## Setting the volume per atom of Sr2HfFeO6 (Fm-3m) by adjusting the biaxial strain in the (001) plane

At what biaxial strain in the (001) plane does Sr2HfFeO6 (Fm-3m) reach a volume per atom of 11.917 Å³, to within 0.030 Å³? Calculations with r2SCAN in VASP answer this. The runs are restricted to -1.6, -0.8, 0, +0.8 and +1.6 %. No other settings can be used.

At 0 %, the first value obtained is 12.061 Å³. The value so far is too high. Since stretching a crystal usually gives it more volume, the next run moves to -0.8 %, which gives 11.911 Å³. That is close enough to the target of 11.917 Å³, and the search stops after two runs.